KNb2BiO6 (P4/mmm): finding the pressure that gives the wanted volume per atom

We calculate the volume per atom of KNb2BiO6 (P4/mmm) with PBE in GPAW 26.7.0 at several values of the pressure, and stop when it reaches 12.92 Å³ within 0.03 Å³. At present the workflow accepts just the settings 0, 2.5, 5 and 10 GPa.

Our first run uses 0 GPa and returns 13.29 Å³. The result so far is too high. Since pressure lowers the volume per atom, the search moves to 5 GPa, which gives 12.94 Å³. This lies within the tolerance, and the search closes after two runs.